It is asked at which biaxial strain in the (001) plane the density of Sr2AsF (P4/mmm) reaches 4.509 g/cm³, within 0.020 g/cm³. The question is answered by calculations with PBEsol in VASP 6.6.1. The settings open to calculation are restricted to -3, -2, -1 and 0 %.

A first calculation is made at 0 %, giving 4.387 g/cm³.

The value obtained so far is too low. Since stretching a crystal usually lowers its density, the next run is made at -1 %, which gives 4.466 g/cm³.

From a straight line through the two most recent results, the target is expected at about -1.5 %. At -2 %, the closest setting available, 4.547 g/cm³ is obtained.

Neither -2 % nor -1 % gives a result within the tolerance, even though these two neighbouring settings bracket the target of 4.509 g/cm³. The closer of the two is -2 %, with 4.547 g/cm³. By linear interpolation, the target would be met at about -1.5 %.